At which biaxial strain in the (10-10) plane does the effective hole mass of Zn2GeSnO6 (R3) reach 2.66 mₑ within 0.01 mₑ? Determined by calculations with PBEsol in VASP. Calculations can be run at -0.75, 0, +0.75 and +1.5 % and at no other settings.

At +0.75 %: 2.53 mₑ. Too low, direction unknown from one run. Second run at -0.75 % gives 2.68 mₑ. The runs at -0.75 % and +0.75 % bracket the target. Next, 0 % between them, giving 2.66 mₑ. The search is complete after three runs, as this result lies within tolerance.